The question was at which thickness of a hydrogen-capped film with (110) faces the ionisation energy of GeSn (zinc blende) comes to 4.670 eV, within 0.020 eV. I answered it by calculations with vdW-DF-cx in VASP 6.6.1. For the structures themselves, I relied on an earlier relaxation with PBEsol. The calculations can only be carried out at 4.3, 6.5, 8.7 and 10.8 Å, so the answer is limited to these settings.

The starting point was 8.7 Å, where the result was 4.560 eV. The result is too low, but a single run cannot indicate the direction. A second run at 4.3 Å gave 4.953 eV. As the runs at 4.3 Å and 8.7 Å lie on either side of the target, the next run was at 6.5 Å, between them, giving 4.682 eV. As this is within the tolerance, no further runs were needed. The search took three runs in total.